**The biaxial strain in the plane normal to [001] at which CsSnI3 (cubic perovskite) attains a given volume per atom**

For CsSnI3 (cubic perovskite), the aim is a volume per atom of 43.40 Å³, within 0.09 Å³, by adjusting the biaxial strain in the plane normal to [001]. Each run is calculated with LDA in the unnamed plane-wave code. Runs could be performed at -2.4, -1.8, -0.6 and 0 % and at no other settings.

At 0 %, the first run yields 43.86 Å³. Since stretching a crystal usually gives it more volume and the present value is too high, -0.6 % is the natural next setting. It yields 43.40 Å³. This lies within the tolerance, and the search ends after two runs.